## Finding a prescribed minimum direct gap within crystals that contain magnesium

Which of 10 crystals that contain magnesium has a minimum direct gap of 1.224 eV, to within 0.090 eV? To answer this, the minimum direct gap is calculated for one candidate at a time, with PBE in VASP 6.6.1. Earlier calculations give the mean nearest-neighbour distance for every candidate, as set out in the following table.

```
candidate,structure,mean nearest-neighbour distance (Å)
Mg2Cd3O5,C2/m,2.185
Mg5Te4S,I4/mmm,2.785
Mg3Zn2CdTe6,Pm,2.749
MgCd4S5,R3m,2.537
Sr2MgMoO6,Fm-3m,2.118
Mg2GeO4,P-3m1,1.871
LaLuMgO4,I4mm,2.065
Mg3Zn2Pb3S8,C2/m,2.609
Mg2ScGa3O8,Cm,1.970
Mg2Hf3O8,P6_3mc,2.060
```

Within crystals that contain magnesium, earlier calculations suggest that a larger mean nearest-neighbour distance usually comes with a smaller minimum direct gap. That tendency guides which candidate is tried next. We start with Sr2MgMoO6. Its minimum direct gap is 2.132 eV. The result is above the target. We therefore move to a larger mean nearest-neighbour distance and take MgCd4S5 (2.537 Å), which gives 1.300 eV. This crystal is therefore the one we were looking for, and no further candidates need checking.